# The volume per atom of Hf5NbC6 (C2/m) as a function of the share of Hf replaced by Al

This part of the report searches for the share of Hf replaced by Al that gives Hf5NbC6 (C2/m) a volume per atom of 10.5 Å³, within 0.1 Å³, based on calculations with MACE-MPA-0 in MACE. Only the settings 0, 20, 60, 80 and 100 % were available for the runs.

Starting at 0 %, the calculation returns 12.4 Å³. Run one used an end setting and came out too high. That leaves settings on one side only. Next is 60 %, which gives 11.3 Å³. The previous step went the right way without getting far enough, and so the next run at 100 %, further on, gives 10.3 Å³. Since the results at 60 % and 100 % lie on either side of the target, the next step is 80 %, which lies between them and gives 10.8 Å³. Neither 80 % nor 100 % meets the tolerance, although the target of 10.5 Å³ lies between their results and the two settings are neighbours. The closest result is 10.3 Å³, from 100 %. Drawing a straight line between both results gives about 92 % for the target.